Using WC in SIESTA 5.4.2, we calculate the minimum direct gap of 9 crystals of space group R-3m that contain oxygen one by one until one reaches 1.634 eV within 0.070 eV. Earlier calculations have already provided the formation energy of every candidate:

| candidate | formation energy (eV/atom) |
|---|---|
| KBiO2 | −1.42 |
| Sr2SO | −2.64 |
| MgHgO2 | −1.64 |
| Zn2Al3InO8 | −2.51 |
| NaBiO2 | −1.38 |
| KScO2 | −2.99 |
| LiBiO2 | −1.40 |
| Na7AgO4 | −0.99 |
| RbBiO2 | −1.39 |

Among crystals of space group R-3m that contain oxygen, a higher formation energy has mostly gone with a smaller minimum direct gap in earlier results, and the choice follows this.

Run 1, Zn2Al3InO8: 2.923 eV. Above target. The next candidate, MgHgO2, has a higher formation energy of −1.64 eV/atom and gives 2.236 eV. This is too high, so next is a crystal with a higher formation energy: NaBiO2, with −1.38 eV/atom. It gives 1.442 eV. A straight line through the last two results meets the target at a formation energy of about −1.44 eV/atom, so we calculate KBiO2, the nearest remaining at −1.42 eV/atom, and get 1.594 eV. That matches the target of 1.634 eV, so this crystal is the one sought. The search ends after four runs.